**Target minimum optical phonon frequency for Al2PN (P-4m2): a search over biaxial strain in the (110) plane**

At which biaxial strain in the (110) plane does the minimum optical phonon frequency of Al2PN (P-4m2) reach 208.4 cm⁻¹, within 0.4 cm⁻¹? I answer this with PBE calculations in the unnamed plane-wave code. Available settings: 0, +0.8, +1.6 and +2.4 %. Calculations at other settings are not possible.

Starting at +1.6 %, I get 205.6 cm⁻¹. The value is below the target. To find the direction, I run a second point at 0 %, which gives 211.3 cm⁻¹. The linear estimate from the last two runs is about +0.81 %. I run the closest setting, +0.8 %, and get 208.5 cm⁻¹. This meets the target within the tolerance, which ends the search after three runs.

Below are the runs described above, listed from first to last.

```
strain (%)  min. optical phonon at Γ (cm⁻¹)
1.6                                   205.6
0                                     211.3
0.8                                   208.5
```